**Finding a crystal with a given formation energy among crystals that contain indium**

Among 15 crystals that contain indium, we looked for one with a formation energy of −0.889 eV/atom, allowing 0.040 eV/atom, and evaluated the candidates one by one with PBEsol in the unnamed code.

The mean nearest-neighbour distance of every candidate is available from earlier calculations and is collected here.

```
candidate,structure,mean nearest-neighbour distance (Å)
In6As5N,P31m,2.432
GaInF6,R-3,1.921
In6Rh,P4/mmm,2.884
In2Ag3BiO6,C2/m,2.104
Ga4In3Sb7,R3m,2.693
AlGa3In2Sb4As2,Cm,2.586
Hf2InPt2Sb,I-42d,2.723
Al3In2Sb5,R3m,2.692
Li2InBS4,I-4,2.124
AlInBN3,P3m1,1.756
TiIn2Ag,P3m1,2.909
InTlS2,P6_3/mmc,2.765
Ga3In2As2N3,C2,2.102
GaIn3SbP3,R3m,2.491
In3Ag5S4,Cm,2.443
```

The choice is guided by earlier results for crystals that contain indium, in which a larger mean nearest-neighbour distance mostly came with a higher formation energy. A first calculation for TiIn2Ag yields a formation energy of 0.088 eV/atom. The value is above the target, and the next candidate therefore has a smaller mean nearest-neighbour distance. For In6As5N, with 2.432 Å, the result is −0.111 eV/atom. Since the result is too high, we chose In2Ag3BiO6, whose mean nearest-neighbour distance is smaller at 2.104 Å, and obtained −0.966 eV/atom. A straight line through the last two results puts the target at a mean nearest-neighbour distance of about 2.134 Å. Of the remaining candidates, Li2InBS4 (2.124 Å) comes nearest, and it gives −0.883 eV/atom. This is within the tolerance, so the crystal sought has been found after four runs.